Among 9 films that contain manganese, I looked for one with a net spin moment per atom of 0.6 μB, within 0.1 μB, calculating one at a time with PBEsol in the unnamed code.

The table below collects the density of states near the Fermi level of the candidates from earlier calculations.

```
candidate	crystal structure	film	DOS within 0.2 eV of the Fermi level (states/eV per atom)
Ba2TiMnSe6(10-10)	P-3m1	18.0 Å	0.326
MnRhSb(110)	half-Heusler	4.2 Å	0.746
MnCrAs2(010)	Pmc2_1	6.1 Å	0.715
Mn3Co3Br2F10(100)	–	10 Å, Br at the surface	0.439
VMnO4(100)	Cmmm	9.4 Å	0.336
NaMnP(100)	P4/nmm	9.3 Å	0.526
MnCo2Si(110)	Heusler	3.9 Å	0.903
MnPdGe(10-10)	P-62m	4.1 Å	0.599
MnFeCo(010)	–	8 Å, Mn at the surface	1.342
```

Among films that contain manganese, a higher density of states near the Fermi level has mostly gone with a larger net spin moment per atom in earlier results. That steered which candidate I picked next.

Starting with MnRhSb(110), I got a net spin moment per atom of 1.3 μB.

The value was above the target. Going to a lower density of states near the Fermi level meant VMnO4(100), at 0.336 states/eV per atom, which gave 0.6 μB.

That puts it within the tolerance, so I stopped the search with this crystal.